This search looks for the biaxial strain in its plane that gives GaTlS2 (single layer) a band gap of 1.23 eV, within 0.01 eV. Each run is a calculation with revPBE in FLEUR. A separate method, PBEsol, was used to relax the structures first. The calculations could be run only at -1, 0, +1 and +2 %.

We start at 0 %. The result is 1.29 eV.

Too high, then. One point alone does not reveal the direction, so the next run is at +2 %. It returns 1.23 eV. This meets the target closely enough, and the search ends.